## Matching a wanted elastic constant C33 within crystals that contain aluminium

The task: find, among 11 crystals that contain aluminium, a crystal whose elastic constant C33 is 283.8 GPa within 8.0 GPa. We run MACE-MPA-0 in MACE 0.3.16, one candidate at a time. Earlier calculations give the volume per atom of each candidate. The table below lists them.

| candidate | volume per atom (Å³) |
|---|---|
| Zr6AlSiC4 (P-6m2) | 15.567 |
| TiAlBi2O6 (P4/mmm) | 11.761 |
| TaAlMoC (P-6m2) | 13.839 |
| AlCdNi6C2 (P4/mmm) | 11.064 |
| Al3Cu3Ir2 (P-6m2) | 14.780 |
| MgAlGaSe4 (R3m) | 24.591 |
| SrZrAl4Pd4 (P4mm) | 18.715 |
| Al8P7N (R3m) | 19.433 |
| Al4CoRh (P4/mmm) | 15.746 |
| Eu2ZnAl3 (R-3m) | 21.688 |
| Al6CuIr (P-6m2) | 15.449 |

Among crystals that contain aluminium, a larger volume per atom has mostly gone with a lower elastic constant C33 in earlier results. That guides which candidate we try. Starting with SrZrAl4Pd4, we get 118.0 GPa. Too low, which points to a smaller volume per atom. AlCdNi6C2, at 11.064 Å³, gives 279.1 GPa. The search stops with this crystal, since it is the one we were looking for.